## Selection of crystals of four elements by minimum direct gap

Which of 10 crystals of four elements has a minimum direct gap of 8.564 eV, within 0.200 eV? The minimum direct gap is calculated for one candidate at a time with G0W0@PBE in VASP 6.6.1. All structures are those obtained by prior relaxation with PBE. Each candidate's mean atomic mass, known in advance, is given below.

| candidate | mean atomic mass (u) |
|---|---|
| Ti2AlPd2P (R3m) | 61 |
| GaInBi2O6 (P-6m2) | 70 |
| GaBPN (P3m1) | 31 |
| MgH4Cl2O2 (C2/m) | 15 |
| PbSbAsO6 (P312) | 56 |
| Li2GeTeO6 (R3) | 31 |
| YScAl2O6 (P-3m1) | 28 |
| Sr2ZrTiO6 (P4mm) | 41 |
| BaCaSeO (P4/mmm) | 68 |
| Ba2TaAlO6 (Fm-3m) | 58 |

Candidates are selected according to a trend among crystals of four elements: earlier results show that a higher mean atomic mass mostly goes with a smaller minimum direct gap.

Ti2AlPd2P is taken first and gives 0.793 eV. Too low, so the search turns to a lower mean atomic mass, choosing MgH4Cl2O2 (15 u), which gives 8.455 eV. The search ends here, as this crystal fulfils the requirement.